### Selecting among crystals that contain beryllium by volume per atom

Which of 12 crystals that contain beryllium has a volume per atom of 17.68 Å³, within 0.70 Å³? To answer this, the volume per atom is calculated for one candidate at a time with PBEsol in the unnamed code. The mean atomic mass of each candidate is already known and is listed below.

```
candidate	structure	mean atomic mass (u)
KBe2BO3F2	R32	17.1
Be3CdSeS3	R3m	39.3
Zn3Be2SeS4	I-4m2	42.1
Be4SeS3	P-43m	26.4
BeAu2SnS4	I-4	81.2
RbBe2BO3F2	R32	22.3
BeInN	Cmce	45.9
BeCd2Te3	Imm2	102.8
Mg4BeCdTe6	Cm	82.0
Mg3BeC2	Pn-3m	17.7
MgBeSi2As4	I-4	48.6
Be3Ga	P-6m2	24.2
```

In earlier results for crystals that contain beryllium, a larger volume per atom was mostly found where the mean atomic mass was higher. This relation, limited to crystals that contain beryllium, is used to select candidates.

For Be3Ga, the first candidate, the volume per atom comes out at 10.99 Å³. This is too low, so the next candidate has a higher mean atomic mass: MgBeSi2As4, with 48.6 u. It gives 20.99 Å³. Joining the last two results by a straight line gives a mean atomic mass of about 40.5 u for the target. Be3CdSeS3, with 39.3 u, is the closest of those remaining and gives 17.07 Å³. This is the crystal sought, as its value is close enough to 17.68 Å³.